We look for the strain along [001] under uniaxial stress at which Sr2HfTiO6 (P4/m) has a volume per atom of 12.61 Å³. A result within 0.01 Å³ of this counts as a match. All runs use PBEsol in Quantum ESPRESSO 7.5. Before we look for an answer, keep in mind that calculations can only be run at a fixed set of settings, namely -1.5, -1, -0.5 and 0 %.

The first run, at -0.5 %, gives 12.66 Å³. At this point the result is too high. Here a basic fact helps us: stretching a crystal usually gives it more volume. Following it, we choose -1 % for the next run and obtain 12.64 Å³.

A straight line through the last two runs reaches the target at about -1.75 %. The nearest setting available is -1.5 %, and it gives 12.61 Å³. Because this is within the tolerance, the search is finished after three runs.